Calculations with HSE06@PBE in GPAW are used to determine the biaxial strain in the (0001) plane at which the band gap of BN (P6_3/mmc) equals 4.68 eV, within 0.02 eV. Before the values were computed, the structures were relaxed with rev-vdW-DF2. Only a limited set of settings is available for the calculations, namely -2, -1, 0, +1 and +2 %.

A first run is made at 0 %, and a value of 4.81 eV is obtained. The value exceeds the target, but one run does not show which way to go. A further run at +2 % is made, and 4.64 eV is obtained. The target is bracketed by the runs at 0 % and +2 %. At +1 %, which lies in between, a value of 4.73 eV is obtained. No setting meets the tolerance. The neighbouring settings +1 % and +2 % give results on either side of 4.68 eV, and the nearer of them, from +2 %, is 4.64 eV. Linear interpolation between the two places the target at about +1.6 %.